**Search for a target minimum direct gap among crystals of two elements**

The aim is a crystal among 10 crystals of two elements whose minimum direct gap is 0.85 eV, within 0.10 eV. The minimum direct gap is obtained with MS2 in GPAW for one candidate after another. Before these calculations, all structures had been relaxed with LDA.

The mean atomic mass is already known for each candidate:

```
candidate,structure,mean atomic mass (u)
AlAs,wurtzite,51
Ta2O5,C2/m,63
HfS2,Pca2_1,81
AlSb,wurtzite,74
AlP,wurtzite,29
Si3Sn,P3m1,51
SiGe,Pmma,50
GeO2,P3_121,35
Ta2O5,I4/mmm,63
AlN,wurtzite,20
```

Among crystals of two elements, a higher mean atomic mass has mostly gone with a smaller minimum direct gap in earlier results. The search uses this to pick the next candidate. The search starts with Si3Sn, which gives 0.67 eV. Too low, so the search moves to a lower mean atomic mass. SiGe, with 50 u, gives 0.91 eV. This crystal meets the target of 0.85 eV, so the search stops here.